# Choosing the biaxial strain in the (0001) plane for a desired volume per atom in Li8HfO6 (R-3)

The volume per atom of Li8HfO6 (R-3) depends on the biaxial strain in the (0001) plane, and the task is to find the setting at which it equals 9.015 Å³ within 0.020 Å³. All calculations use MACE-MPA-0 in MACE. It should be kept in mind that the runs are restricted to the settings -0.8, 0, +0.8 and +1.6 %.

Starting at 0 %, the calculation returns 9.102 Å³.

Stretching a crystal usually gives it more volume, as is known from physics. With the current value too high, this fixes the side on which the next setting lies, and -0.8 % was therefore run. Its result was 9.001 Å³.

With this result the target of 9.015 Å³ is met within the tolerance, and the search ends.

By interpolation between the calculated results, exactly 9.015 Å³ would correspond to a setting of about -0.689 %.